# Screening crystals that contain nitrogen for a chosen density of states near the Fermi level

Which of 8 crystals that contain nitrogen has a density of states near the Fermi level of 0.447 states/eV per atom, within 0.020 states/eV per atom? To answer this, we calculate the density of states near the Fermi level of one candidate after another with LDA+SOC in GPAW 26.7.0. All structures entered the calculations in the form obtained from an earlier relaxation with r2SCAN.

The table below gives the mean atomic mass of every candidate, which is known beforehand.

```
candidate  structure  mean atomic mass (u)
Zr4BN3         Pm-3m                 52.22
NbMo2N3          P-6                 54.47
Ti4BN3         Pm-3m                 30.54
HfNb2CN2        P3m1                 67.39
Hf4BN3         Pm-3m                 95.85
Ti3MoN2         Imm2                 44.59
GaInAsN         P3m1                 68.37
TiNb2CN2        P3m1                 45.62
```

Among crystals that contain nitrogen, a higher mean atomic mass has mostly gone together with a lower density of states near the Fermi level in earlier results. We use this tendency to choose among the candidates.

1. For Zr4BN3, the first candidate, the density of states near the Fermi level is found to be 0.323 states/eV per atom.
2. The value lies below the target, which points to a crystal with a lower mean atomic mass. For TiNb2CN2, with 45.62 u, the result is 0.461 states/eV per atom.

This crystal is therefore the one sought, and the search ends here.